Share of As replaced by Sb as a control parameter for the lattice parameter b of GaAl3As4 (Amm2)

For GaAl3As4 (Amm2), the share of As replaced by Sb is sought at which the lattice parameter b comes to 8.24 Å, with a tolerance of 0.03 Å. Each run is an r2SCAN calculation in GPAW. Calculations are available only at 0, 25, 50, 75 and 100 %.

The search starts at 75 %, where the result is 8.55 Å.

Since the result is too high and its dependence on the setting is not yet known, a second run follows at 25 %. It yields 8.22 Å. The result is close enough to 8.24 Å to lie within the tolerance, so the search stops here.